We seek the strain along [100] under uniaxial stress at which TiTa (Cmmm) has a Fermi velocity of 3.508 ×10⁵ m/s. A deviation of 0.007 ×10⁵ m/s is accepted. The Fermi velocity is calculated with rSCAN, using Quantum ESPRESSO. Each structure had first been relaxed with a different method, PBE. Calculations are available only at the following settings: -2.4, -1.2, 0, +1.2 and +2.4 %.

A first calculation at -2.4 % yields 3.653 ×10⁵ m/s.

The value from the first run is too high. That run used the outermost setting, so nothing lies further in that direction. We therefore turn to -1.2 %, and obtain 3.616 ×10⁵ m/s.

Drawing a straight line through the last two points, we expect the target near +2.3 %. The run at +2.4 %, the nearest setting, gives 3.505 ×10⁵ m/s.

That value falls within the tolerance, and the search stops here.

The table gives every run from the steps above. Rows follow the order of calculation.

```json
[
  {"strain (%)": -2.4, "mean Fermi velocity (×10⁵ m/s)": 3.653},
  {"strain (%)": -1.2, "mean Fermi velocity (×10⁵ m/s)": 3.616},
  {"strain (%)": 2.4, "mean Fermi velocity (×10⁵ m/s)": 3.505}
]
```